### Search over thickness of a hydrogen-capped film with (10-10) faces for a given electron affinity of SiGe3 (P6_3mc)

The question addressed here is at which thickness of a hydrogen-capped film with (10-10) faces the electron affinity of SiGe3 (P6_3mc) comes to 3.38 eV, allowing a deviation of 0.03 eV. Calculations with HSE06@PBE, run in GPAW, are used to answer it. Structural relaxation was done in a separate, earlier step with PBE, and the values here were computed on the resulting structures. Runs can be carried out at 3.5, 7, 10.4 and 13.9 Å and at no other settings.

At 3.5 Å, the starting point, the calculation yields 2.97 eV. The search began at one end of the settings, where the result turned out too low. Only one direction was left open after that, and the following run, at 7 Å, gave 3.28 eV. Moving in the same direction as before, since the previous step fell short, the next run at 10.4 Å yields 3.38 eV. With this the search was complete, since the result is within the tolerance.